**Which of the crystals that contain silicon has the required Young's modulus**

The aim is to find, among 12 crystals that contain silicon, one with a Young's modulus of 41.78 GPa to within 10.00 GPa. Each candidate was calculated in turn with PET-MAD-S 1.6 in UPET.

From earlier calculations, the candidates have the following volumes per atom:

```
candidate   structure  volume per atom (Å³)
TaW3Si6Ge2         Cm                14.002
Si5Sn             R32                17.630
ZrTaSi2          Cmmm                16.979
W3MoSi7Ge        Pmm2                13.532
WMoSiGe3         Amm2                14.574
HfSi2Ge3N8         C2                11.156
HfSiGe           Fdd2                16.849
SiSnC3            R3m                11.806
Hf3Ti3Si4        Amm2                16.596
Si2Sn            Imma                24.581
Ti3NbSi8           Cm                14.270
ZrPd3Si3Ge         Pm                15.816
```

Earlier results for crystals that contain silicon suggest that the Young's modulus is mostly lower where the volume per atom is larger, and the search uses this as a guide. Starting with Ti3NbSi8, we obtain 241.33 GPa. Too high. A larger volume per atom should help, so Si5Sn (17.630 Å³) comes next, giving 42.29 GPa. This meets the target of 41.78 GPa, so it is the crystal in question.